# Finding the right band gap among crystals that contain barium

Among 12 crystals that contain barium, is there one whose band gap comes to 2.262 eV, within 0.200 eV? The band gap of each candidate is worked out in turn, using HSE06 in the unnamed code.

What we do know beforehand is the mean atomic mass of every candidate, as follows.

| candidate | mean atomic mass (u) |
|---|---|
| Ba2LaRuO6 (R-3) | 61.1 |
| BaTiAl2O6 (R32) | 33.5 |
| BaTiSe3 (P4mm) | 84.4 |
| BaSn5 (P6/mmm) | 121.8 |
| BaZrO3 (cubic perovskite) | 55.3 |
| BaGe5 (P6/mmm) | 83.4 |
| BaAu5 (P6/mmm) | 187.0 |
| Ba2CeRuO6 (Fm-3m) | 61.2 |
| Ba2ZrSnO6 (Fm-3m) | 58.1 |
| BaSrTi2O6 (R3m) | 41.7 |
| Ba3ZnP2O (P4/mmm) | 79.3 |
| Ba2NbGaO6 (P4/mmm) | 53.3 |

Previous results for crystals that contain barium suggest a useful rule: where the mean atomic mass is higher, the band gap is mostly smaller. The search makes use of this.

The first candidate is BaSrTi2O6, with a band gap of 3.844 eV. To bring the value down, the next choice has a higher mean atomic mass: Ba3ZnP2O, at 79.3 u, giving 1.205 eV. From the last two results, the linear estimate is a mean atomic mass of about 64.2 u. Ba2CeRuO6 comes nearest among those not yet tried, with 61.2 u, and gives 0.000 eV. The result for Ba2CeRuO6 is further from the target than before, against the rule of thumb, which means the mean atomic mass does not tell the whole story. The search goes on regardless. To bring the value up, the next choice has a lower mean atomic mass: Ba2NbGaO6, at 53.3 u, giving 2.083 eV. This is the crystal being sought, so the search ends here.